Pressure required for a target volume per atom of Zn3SO2 (Imm2)

Target: a volume per atom of 14.122 Å³ for Zn3SO2 (Imm2), within 0.070 Å³, set by pressure. Runs use PBE in GPAW 26.7.0. Calculations are available only at 0, 3, 6 and 12 GPa.

The search begins at 0 GPa, giving 14.541 Å³. Because pressure lowers the volume per atom, a value that is too high calls for a move to 6 GPa. That setting gives 13.807 Å³. By a straight line through the last two results, the target lies at about 3.4 GPa. Run at the nearest setting, 3 GPa: 14.150 Å³. The result is within the tolerance, so the search stops here, after three runs.